We look for the pressure at which SiC (zinc blende) has a volume per atom of 10.023 Å³, within 0.020 Å³, and run MEAM calculations in LAMMPS to find it. We pick the answer from 0, 2, 4 and 8 GPa, because those are the only settings we can run.

The first run, at 0 GPa, gives 10.356 Å³.

With the value too high, we turn to 4 GPa, because pressure lowers the volume per atom. This run gives 10.184 Å³.

A straight line through the last two points meets the target at roughly 7.7 GPa. At 8 GPa, the nearest setting, we get 10.025 Å³.

The result falls within the tolerance, and we stop after three runs.